The goal is to find the thickness of a film with (11-20) faces that brings the minimum direct gap of LiCuBrCl (P3m1) to 4.03 eV, with a tolerance of 0.03 eV. Each run is an HSE06 calculation in the unnamed code. The atomic positions and cell shapes were relaxed with PBEsol first. Keep in mind that runs exist for 3.9, 7.8, 11.6 and 15.5 Å only.

Our first run is at 3.9 Å. The result is 4.13 eV. With 7.8 Å, the next run gives 4.11 eV. This is the only direction left, because the first run used the last setting at one end of the range and its value was too high.

We are closer now, but still short of the target. Going further to 11.6 Å gives 4.04 eV. This lies within the tolerance of the target, so no further runs are needed.